# La2SO2 (P-3m1): the shear strain between [11-20] and [1-100] required for a specified mean nearest-neighbour distance

Calculations with PBE in VASP 6.6.1 were used to establish the shear strain between [11-20] and [1-100] at which La2SO2 (P-3m1) attained a mean nearest-neighbour distance of 2.5380 Å, with a tolerance of 0.0030 Å. The grid of settings comprised 0, +2.25, +4.5 and +6.75 % only.

Starting at 0 %, we obtained 2.5487 Å. A value that was too high came from the first run, which used an extreme setting. The remaining settings all lay on one side, so +4.5 % was taken next, with a result of 2.5300 Å. From the last two points, a linear estimate put the target at roughly +2.6 %. The closest setting, +2.25 %, was used next and gave 2.5425 Å. No available setting reproduced the target of 2.5380 Å within the tolerance. It lay between the results for the neighbouring settings +2.25 % and +4.5 %. The better of these was +2.25 %, with 2.5425 Å, and a straight line through both results crossed the target at approximately +3.1 %.

All runs described above are listed in the table below in the order in which they were performed.

| strain (%) | mean nearest-neighbour distance (Å) |
|---|---|
| 0 | 2.5487 |
| 4.5 | 2.5300 |
| 2.25 | 2.5425 |